Using the unnamed code at the PBEsol level, we search for the strain along [0001] under uniaxial stress at which InB2N3 (P3m1) attains a mean nearest-neighbour distance of 1.598 Å, to within 0.001 Å. Runs are available exclusively at -3.6, -2.4, -1.2 and 0 %, and no intermediate settings were examined.

The first calculation, at 0 %, gives 1.623 Å. The present value is too high. Because stretching a crystal usually moves its atoms apart, the appropriate next setting is -2.4 %, and this yields 1.606 Å. A linear estimate from the two latest runs gives approximately -3.5 %. Running at the nearest available setting, -3.6 %, yields 1.598 Å. The result agrees with 1.598 Å to within the tolerance, so the search ends here, after three runs in total.